Which biaxial strain in the (010) plane gives Ni4SiGe3 (Pm) a volume per atom of 13.033 Å³, within 0.009 Å³? Calculations with SevenNet-l3i5 in SevenNet settle this. We pick the answer from -2.25, -1.5, -0.75 and 0 %, because those are the only settings we can run.

We start at 0 % and get 13.210 Å³. So far the result is too high. We know that stretching a crystal usually gives it more volume, so the next run uses −1.5 % and gives 13.092 Å³. The linear estimate from the last two runs points to about −2.25 %, so we run the nearest setting, −2.25 %, and get 13.027 Å³. That is close enough to the target of 13.033 Å³, and the search ends.

All runs from this page appear in the following table in the order in which they were made.

```
strain (%)  volume per atom (Å³)
0                         13.210
−1.5                      13.092
−2.25                     13.027
```